The question here is at which pressure the volume per atom of CoCu5Sn2 (Pmm2) comes to 12.957 Å³, to within 0.070 Å³. Calculations with r2SCAN in the unnamed code are used to find it. We are restricted here to a fixed set of settings, namely 0, 2.5, 5 and 10 GPa.

We start with 0 GPa and obtain 13.637 Å³. The result is too high. Physics helps with the next choice here: pressure lowers the volume per atom. Following this, we move to 2.5 GPa, which gives 13.402 Å³.

Fitting a straight line to the last two points, we expect the target at roughly 7.2 GPa. The closest available choice, 5 GPa, yields 13.190 Å³. A linear estimate from the last two runs points to about 7.7 GPa. The nearest setting we can use is 10 GPa, and it gives 12.819 Å³. At this point the search stops. The results for 5 GPa and 10 GPa, two adjacent settings, enclose the target of 12.957 Å³, but neither is within the tolerance, and no setting lies between them. Of the two, 10 GPa comes closest with 12.819 Å³. Interpolating linearly, one would expect the target near 8.1 GPa.